The task is to find which of 12 elemental crystals comes to a c-axis Drude plasma energy of 5.4 eV, allowing 0.4 eV. The candidates are calculated with PBEsol in VASP 6.6.1, one at a time. From previous calculations, the volume per atom is known for all of the candidates. These values are collected in the table.

```
candidate	structure	volume per atom (Å³)
Lu	R-3m	27.33
Y	hcp	31.25
Ca	P6_3/mmc	40.68
Al	hcp	16.28
Si	I4_1/amd	15.03
Pt	hcp	15.11
In	I4/mmm	25.59
Os	hcp	13.91
Al	I4/mmm	16.22
La	P6_3/mmc	34.12
Lu	hcp	27.91
Ca	hcp	40.78
```

Among elemental crystals, the c-axis Drude plasma energy has mostly been found to decrease as the volume per atom becomes larger in earlier results, so this helped decide which candidate to try next.

The first candidate is Ca (hcp), and its c-axis Drude plasma energy comes out as 3.8 eV. Since the result is below the target, a crystal with a smaller volume per atom is chosen next. This is Ca (P6_3/mmc), whose volume per atom is 40.68 Å³, and it gives 3.7 eV. With Ca (P6_3/mmc), the value moved away from the target instead of closer, which shows that the volume per atom does not decide everything. The search therefore continues. Since the result is below the target, a crystal with a smaller volume per atom is chosen next. This is Y, whose volume per atom is 31.25 Å³, and it gives 5.3 eV. This matches the target of 5.4 eV within the tolerance, so the search among the crystals ends here.